## Screening films with (100) faces that contain germanium for a target work function

The question was which of 13 films with (100) faces that contain germanium had a work function of 4.527 eV, within 0.030 eV. The work function was calculated for one candidate at a time with PBE in GPAW 26.7.0.

The mean nearest-neighbour distance of each candidate, known from earlier calculations, was as follows.

| candidate | crystal structure | film | mean nearest-neighbour distance (Å) |
|---|---|---|---|
| NaCdAu2Ge2(100) | Imm2 | 4.3 Å | 2.650 |
| Re2SiGe(100) | P2_1 | 9.7 Å | 2.480 |
| ZrNiGe2(100) | Pmn2_1 | 7.9 Å | 2.500 |
| MnGeSn(100) | P4/nmm | 6.5 Å | 2.574 |
| LaRhGe3(100) | I4mm | 4.5 Å | 2.634 |
| Mn2FeGe(100) | Ama2 | 8.3 Å | 2.499 |
| PtGe2(100) | Pnnm | 8.7 Å | 2.485 |
| TiMoSi2Ge2(100) | C2 | 4.2 Å | 2.565 |
| Ti2SiGe3(100) | C2 | 4.3 Å | 2.577 |
| TiVSi3Ge(100) | C2 | 8.3 Å | 2.508 |
| CeCu2SiGe(100) | I4mm | 4.1 Å | 2.508 |
| NiPtGe2(100) | Pmn2_1 | 5.5 Å | 2.395 |
| CoGe(100) | C2/m | 5.8 Å | 2.368 |

Among films with (100) faces that contain germanium, a larger mean nearest-neighbour distance had mostly gone with a smaller work function in earlier results. The choice was guided by this. Re2SiGe(100) was calculated first. Its work function was 4.456 eV. A candidate with a smaller mean nearest-neighbour distance was needed because the result was too low. NiPtGe2(100), with 2.395 Å, gave 4.521 eV. The result for NiPtGe2(100), 4.521 eV, met the target, so no further candidates were calculated.